We search 12 crystals that contain tungsten for a Fermi velocity of 2.79 ×10⁵ m/s, within 0.20 ×10⁵ m/s, and calculate the Fermi velocity for one candidate at a time with optB88-vdW in VASP.

The table below lists the volume per atom for each candidate, taken from earlier calculations.

```
candidate   structure  volume per atom (Å³)
VW3              Cmmm                  15.5
W2C         CdI2 type                  12.7
Co3W       Cu3Au type                  11.6
TaNbW2        Heusler                  17.0
AlW            P4/mmm                  15.5
WSiGe            I4mm                  14.8
IrW              Pmma                  15.2
W2Mo           I4/mmm                  16.0
WP            WC type                  14.8
VWC2             Pmm2                  10.0
TaW2Mo        Heusler                  16.5
WMo         CsCl type                  16.0
```

The choice follows a trend from earlier results. In crystals that contain tungsten, the Fermi velocity is mostly higher when the volume per atom is larger.

We begin the search with W2C. Its Fermi velocity comes out as 6.63 ×10⁵ m/s.

This is above the target, so we pick a crystal with a smaller volume per atom next: VWC2, with a volume per atom of 10.0 Å³. It gives 2.90 ×10⁵ m/s.

That is close enough to 2.79 ×10⁵ m/s, and the search ends with this crystal.